Our task is to find the pressure for which the mean nearest-neighbour distance of Si2N2O (Cmc2_1) comes to 1.6521 Å, allowing a deviation of 0.0010 Å. The calculations are done with PET-OMAD-S in UPET. Runs were not possible at arbitrary settings. We could use 0, 4, 8 and 16 GPa and no others.

At 0 GPa, the starting point, the calculation yields 1.6712 Å.

The result so far is too high. Since pressure usually brings the atoms closer together, the next setting should lie on the side that corrects this, so we ran 8 GPa, which gave 1.6599 Å.

Assuming the result changes linearly through the last two runs, the target lies at about 13.5 GPa. Using the nearest possible setting, 16 GPa, we obtain 1.6520 Å.

That is close enough to the target of 1.6521 Å, and no further runs were needed. In total the search took three runs.